Among 12 crystals that contain aluminium, we seek one with a minimum direct gap of 2.20 eV within 0.10 eV. The calculations use LDA as implemented in VASP, one candidate at a time. Before computing these properties, we relaxed each structure with PBE.

The following table gives the known mean atomic mass for all candidates.

| candidate | structure | mean atomic mass (u) |
|---|---|---|
| MgAlInO4 | R3m | 32.9 |
| AlCuS2 | I-42d | 38.7 |
| Sc2AlInN4 | I-4m2 | 36.0 |
| AlGaWO6 | P-42_1m | 41.8 |
| Y2Al3BN6 | Cm | 29.5 |
| AlGa5P6 | R3 | 46.8 |
| Al2CS | P3m1 | 24.5 |
| Al2SiGeO7 | Cm | 24.2 |
| AlGaO3 | R-3 | 28.9 |
| AlBAs2 | R3m | 46.9 |
| TaAlO4 | C2/m | 45.3 |
| GaAlAs2 | R3m | 61.6 |

The choice of candidates follows a trend in earlier results for crystals that contain aluminium. There, a higher mean atomic mass mostly comes with a smaller minimum direct gap.

We start with AlGaWO6, which gives 1.21 eV.

The result is too low. We therefore pick a crystal with a lower mean atomic mass: Sc2AlInN4, at 36.0 u. It gives 1.46 eV.

Since the value is below the target, we try Y2Al3BN6, with a lower mean atomic mass of 29.5 u. This gives 2.27 eV.

The search is complete after three runs, as this crystal meets the target within the tolerance.